Matching a target longitudinal speed of sound within a set of crystals that contain cadmium

The task is to identify, among 12 crystals that contain cadmium, a crystal whose longitudinal speed of sound equals 3.668 km/s within 0.020 km/s. Calculations are performed with bond-order in LAMMPS for one candidate at a time. The following table lists the mean atomic mass of each candidate, which is already known.

| candidate | structure | mean atomic mass (u) |
|---|---|---|
| Zn4CdTe5 | R3m | 101 |
| CdTe | zinc blende | 120 |
| ZnCdTe2 | P-4m2 | 108 |
| Cd2TeSe | Pmn2_1 | 108 |
| ZnCd2Te3 | Cmc2_1 | 112 |
| ZnCd7Te8 | P3m1 | 117 |
| ZnCd4Te5 | R3m | 115 |
| Cd2TeSe | R3m | 108 |
| Cd6TeSe5 | R3 | 100 |
| ZnCdTe2 | R3m | 108 |
| CdSe | zinc blende | 96 |
| Cd4TeSe3 | P-43m | 102 |

The choice of candidate follows a trend seen in earlier results for crystals that contain cadmium: where the mean atomic mass is higher, the longitudinal speed of sound is mostly lower.

We begin with CdTe, and the calculation gives 3.149 km/s.

The result is below the target, so we continue with CdSe, a candidate with a lower mean atomic mass (96 u), and obtain 3.662 km/s.

That agrees with the target of 3.668 km/s closely enough, so this is the crystal in question, and the search stops.